### Determination of the pressure that sets the lattice parameter c of CaZn2Sb2 (P-3m1)

Calculations with r2SCAN in the unnamed plane-wave code determine which pressure brings the lattice parameter c of CaZn2Sb2 (P-3m1) to 7.429 Å, within 0.004 Å. For this search, runs are limited to 0, 0.5, 1 and 1.5 GPa.

Run 1 is made at 1.5 GPa. Result: 7.375 Å.

0.5 GPa is chosen next because the value so far is too low and pressure usually shortens the lattice parameters. It gives 7.431 Å.

The value is within the tolerance. The search ends.